Tuning the Fermi velocity of TiN (rock salt) by biaxial strain in the (001) plane

This brief looks for the biaxial strain in the (001) plane at which TiN (rock salt) has a Fermi velocity of 7.25 ×10⁵ m/s, to within 0.02 ×10⁵ m/s. The calculations use SCAN and are run with VASP 6.6.1. All geometries had been relaxed with PBE prior to the calculations reported here. For reference, the available settings are -2, -1, 0, +1 and +2 %, and no others.

The first run, at -1 %, gives 7.36 ×10⁵ m/s. Since the result is too high and the direction is not yet known, the next run is at -2 %. It yields 7.45 ×10⁵ m/s. The last two points define a straight line that meets the target at about +0.2 %. At 0 %, the closest available setting, the value is 7.25 ×10⁵ m/s. The value is now close enough to 7.25 ×10⁵ m/s, and the search ends after three runs.